**Target density of Ga2Fe3Co3C (P4mm): search over biaxial strain in the (001) plane**

Sought: the biaxial strain in the (001) plane that gives Ga2Fe3Co3C (P4mm) a density of 8.267 g/cm³, within 0.006 g/cm³. All runs were made with PET-OMat-S in UPET. No settings other than -1, -0.5, 0, +0.5 and +1 % were considered in the calculations.

The value obtained in the first run, at 0 %, is 8.214 g/cm³. The next run used -1 %, which gave 8.271 g/cm³. This setting was chosen on the side indicated by physics, since stretching a crystal usually lowers its density and the preceding value was too low.

The target 8.267 g/cm³ is thereby reached within the tolerance, and no further runs were made. From an interpolation between the runs, exactly 8.267 g/cm³ is expected at about -0.930 %.